We seek the biaxial strain in the (10-10) plane that brings the volume per atom of BN (wurtzite) to 5.88 Å³. The tolerance is 0.01 Å³. Calculations use LDA in CP2K. Calculations are available only at 0, +0.5, +1 and +1.5 %.

A first run at 0 % yields 5.77 Å³.

So far the value is too low. The next setting is +1 %, chosen because stretching a crystal usually gives it more volume. It gives 5.87 Å³.

The result lies within the tolerance. The search ends after two runs.